Tuning the uniaxial stress of BaSrO2 (P-6m2) by strain along [11-20] under uniaxial stress

The task is to find the strain along [11-20] under uniaxial stress for which the uniaxial stress of BaSrO2 (P-6m2) equals 1.7 GPa, allowing 0.2 GPa. Runs are done with PBEsol in VASP. Only -2, -1, +1 and +2 % can be run, and nothing else is available.

Starting at −1 % gives −1.0 GPa. +2 % next, because the value is too low and more stretching needs more tensile stress. Result: 1.8 GPa. Inside the tolerance, so search finished. Total: two runs. An interpolation between the runs puts the exact value of 1.7 GPa at about +1.89 %.